The volume per atom of LaYTa2O8 (C2) depends on the biaxial strain in the (001) plane. We look for the setting that gives 13.406 Å³, within 0.020 Å³. Each run uses SevenNet-0 in SevenNet. Our data set gives results at -0.75, 0, +0.75 and +1.5 % only.

We begin with 0 %. This gives 13.367 Å³.

Physics points the way here: stretching a crystal usually gives it more volume. With the value too low, we pick +0.75 %. The result is 13.473 Å³.

We find no suitable setting. The target of 13.406 Å³ falls between the results for the neighbouring settings 0 % and +0.75 %. Both lie outside the tolerance. Of the two, 0 % comes closest with 13.367 Å³. Interpolating in a straight line, we estimate the target at about +0.28 %.